**Target strain normal to the plane of AlGaSbP (Pmm2): search over the biaxial strain in the (010) plane**

The strain normal to the plane of AlGaSbP (Pmm2) is to be brought to −0.5 %, within 0.1 %, by choosing the biaxial strain in the (010) plane. Calculations use r2SCAN in the unnamed code. Only the settings -2, -1, +1 and +2 % are available for calculation.

The first run, at −1 %, gives 0.6 %.

The last result was too high. The relevant physical fact is that a crystal that is stretched in a plane usually gets thinner across it. Accordingly, +2 % was chosen next. This run gave −1.0 %.

From a straight line through the last two results, the target lies at about +1.1 %. The next run is at +1 % and gives −0.5 %.

This result matches the target of −0.5 % within the tolerance. The search ends here, after three runs.

The table below lists all runs described above in the order in which they were made.

```
strain (%)	normal strain (%)
-1	0.6
2	-1.0
1	-0.5
```